## Finding the strain along [100] under uniaxial stress that gives BaZnSO (Cmcm) a wanted minimum direct gap

Question: at what strain along [100] under uniaxial stress is the minimum direct gap of BaZnSO (Cmcm) equal to 3.797 eV, within 0.006 eV? Method: HSE06 calculations with the unnamed plane-wave code. All structures had first been relaxed with a separate method, r2SCAN. Keep in mind that runs can be done at -3, -2, -1 and 0 % and nowhere in between.

A first run at 0 % gives 3.693 eV. The first result, taken at an end of the range, was too low. That leaves settings on one side only, so we go on with -1 %, which yields 3.740 eV.

From the last two runs, a linear estimate puts the target at about -2.2 %. At -2 %, the nearest available setting, the result is 3.779 eV. We need to go further in the same direction. At -3 %, the result is 3.808 eV. Neither -3 % nor -2 % lands within the tolerance, although their results lie on either side of 3.797 eV. Of the two, -3 % comes closest, with 3.808 eV. Linear interpolation suggests the target would be met at about -2.6 %.